Among 14 crystals that contain aluminium, a crystal is sought with a volume per atom of 18.2 Å³, within a tolerance of 0.7 Å³. The volume per atom of each candidate is calculated in turn with PBE+D3(BJ), using GPAW 26.7.0.

The table below gives the mean atomic mass of every candidate, which is known in advance.

| candidate | structure | mean atomic mass (u) |
|---|---|---|
| Al2Ga6Te3Se3S2 | Pm | 72.3 |
| AlCuAsI | R3m | 73.1 |
| Al2SbP | R3m | 51.7 |
| Al3Cu | Cu3Au type | 36.1 |
| AlCuI4 | C2/m | 99.7 |
| AlAs | zinc blende | 51.0 |
| TaAlTe4 | P-6m2 | 119.7 |
| AlAuPCl | R3m | 72.6 |
| AlBSb2 | P-6m2 | 70.3 |
| Al2GaIn9Te3Se9 | P31m | 93.8 |
| LaAlO3 | cubic perovskite | 42.8 |
| AlCuS2 | I-42d | 38.7 |
| GaAlSb2 | P-4m2 | 85.1 |
| AlB3P2N2 | P3m1 | 18.7 |

For crystals that contain aluminium, earlier results suggest that a higher mean atomic mass usually accompanies a larger volume per atom, and the candidates are chosen with this in mind.

The first calculation, for AlAuPCl, gives a volume per atom of 19.3 Å³. Being too high, this value points to a crystal with a lower mean atomic mass. AlBSb2, with 70.3 u, is calculated next and gives 29.0 Å³. For AlBSb2, the value departs from the target rather than approaching it. This shows that the mean atomic mass is not all that matters, and further candidates are considered. Being too high, this value points to a crystal with a lower mean atomic mass. AlB3P2N2, with 18.7 u, is calculated next and gives 11.3 Å³. A linear estimate from the last two results suggests a mean atomic mass of roughly 38.8 u. Among the candidates left, AlCuS2 (38.7 u) is nearest, and its calculation yields 18.2 Å³. This crystal thus satisfies the criterion, and the search ends here.